# Crystals of three elements with a prescribed density

Among 12 crystals of three elements, one with a density of 9.619 g/cm³, within 0.200 g/cm³, is sought. Candidates are calculated one at a time with LDA+U in the unnamed code.

Each candidate's mean atomic mass, known beforehand, is given below.

```
candidate,structure,mean atomic mass (u)
Fe2CoO4,spinel,33.52
SrTiO3,cubic perovskite,36.70
DyNiSb,half-Heusler,114.32
ZrHfO4,P-4m2,55.62
ZrGeO4,P-4m2,37.98
CuScO2,R-3m,35.12
ZrSiO4,Cmmm,30.55
ZnSn3O4,P-1,60.69
Mg4Se3S,R3m,45.77
ScRh3C,Pm-3m,73.14
CrWO6,Pm,41.48
YAuO2,P6_3/mmc,79.47
```

In crystals of three elements, as earlier results show, the density mostly rises with the mean atomic mass, being higher where the mean atomic mass is higher, and the choice follows this.

The search starts with ScRh3C, which gives 9.378 g/cm³. This result is too low, so a crystal with a higher mean atomic mass is taken next: YAuO2, with a mean atomic mass of 79.47 u. It gives 8.404 g/cm³. Contrary to the rule of thumb, YAuO2 lies further from the target, which shows that the mean atomic mass does not decide alone. The search continues. Since the result is too low, DyNiSb is taken next, with its higher mean atomic mass of 114.32 u. It gives 9.548 g/cm³. This is the crystal in question, and no further candidates need be examined.